For Si6GeC5 (P31m), the strain along [11-20] under uniaxial stress is sought at which its transverse strain comes to -0.19 %, within 0.04 %, by means of r2SCAN calculations performed with VASP. Calculations are available only at -3, -1.5, +1.5 and +3 %, so the answer can be given only in terms of these settings.

Starting at -3 %, the first run returns 0.45 %. It is established that a crystal that is stretched in one direction usually shrinks across it. As the value found up to this point is too high, the search continued at -1.5 %, where the calculation gave 0.22 %.

A straight line through the last two runs reaches the target at about +1.2 %. The nearest available setting is +1.5 %, which gives -0.20 %. This falls within the tolerance around the target of -0.19 %, so the search closes after three runs.